Goal: the biaxial strain in the (001) plane where Nb2O5 (Pbam)'s in-plane stress comes to −0.62 GPa, within 0.10 GPa. Calculations are done with PBE in the unnamed code. We can run the calculation at -1.5, -0.75, +0.75 and +1.5 % only.

First run: +1.5 %. Result: 1.08 GPa.

At this point the value is too high. The next setting follows from a known fact: more stretching needs more tensile stress. So we take −0.75 %. This gives −0.58 GPa. The value lies within the tolerance, so we stop.